Among 14 crystals that contain tin, one with a formation energy of -1.289 eV/atom, within 0.100 eV/atom, is sought. Candidates are calculated one at a time with PW91 in SIESTA 5.4.2. Earlier calculations supply the volume per atom for all candidates, which are listed here.

```
candidate      structure  volume per atom (Å³)
Si5Ge8Sn3           Pmm2                  25.3
HfSnO4              Pnc2                  12.5
Si2GeSn2             R3m                  27.6
Cs2SiSnO4          P-3m1                  17.2
Sn2SeS              R-3m                  26.9
Sr2TiSnO6           Pmm2                  13.3
ZnCu2SnSe2S2         P-4                  22.3
Si3Sn              P-4m2                  24.3
MgCdAuSn           F-43m                  21.8
SiSn                P3m1                  28.3
Ba2ZrSnO6          Fm-3m                  14.9
Cs2SnPbBr3Cl3         Pm                  36.9
Sn8Se5S3            C2/m                  27.3
Sr2HfSnO6           I4/m                  14.0
```

For crystals that contain tin, earlier results show that the formation energy is mostly higher when the volume per atom is larger, so the next candidate is chosen with that in mind.

Si3Sn comes first. Its formation energy is 0.123 eV/atom. Too high, so the search moves to a smaller volume per atom. Cs2SiSnO4, at 17.2 Å³, gives -1.293 eV/atom. Its result matches the target of -1.289 eV/atom within the tolerance, and the search stops after two runs.